Using PBEsol in VASP, we searched for the pressure that brings the volume per atom of Cu (fcc) to 11.156 Å³, with a tolerance of 0.020 Å³. Only the settings 0, 1.5, 3 and 6 GPa were available for runs, and no values between them have been computed.

We began at 0 GPa and obtained 11.338 Å³.

The value obtained so far was too high, and since pressure lowers the volume per atom, the search moved to 1.5 GPa, which gave 11.239 Å³.

From a linear estimate based on the last two runs we expected the target at about 2.8 GPa, so we ran at 3 GPa, the closest setting available, and obtained 11.144 Å³.

This lies within the tolerance, so the search ended here after three runs.